Of 12 crystals of space group Cmmm that contain oxygen, we looked for one with a shear modulus of 96.5 GPa to within 2.0 GPa, calculating the shear modulus with PBEsol in VASP 6.6.1 for one candidate at a time. The mean nearest-neighbour distance of each candidate was known from earlier calculations:

| candidate | mean nearest-neighbour distance (Å) |
|---|---|
| SnSiO4 | 1.84 |
| ZrSnO4 | 2.08 |
| TiIrO4 | 1.97 |
| ScAsO4 | 1.88 |
| IrRuO4 | 1.95 |
| HfGeO4 | 1.94 |
| HfSiGe2O8 | 1.86 |
| ScSbO4 | 2.00 |
| MoSiO4 | 1.81 |
| Si3CO8 | 1.69 |
| Si2GeSnO8 | 1.83 |
| ScPO4 | 1.76 |

Among crystals of space group Cmmm that contain oxygen, earlier results had shown that the shear modulus was mostly lower where the mean nearest-neighbour distance was larger. We used this to pick candidates.

The first candidate was IrRuO4, with a shear modulus of 102.3 GPa. This was too high, so the next candidate had a larger mean nearest-neighbour distance: TiIrO4, at 1.97 Å. It gave 97.7 GPa. That matched the target of 96.5 GPa, so the search stopped after two runs.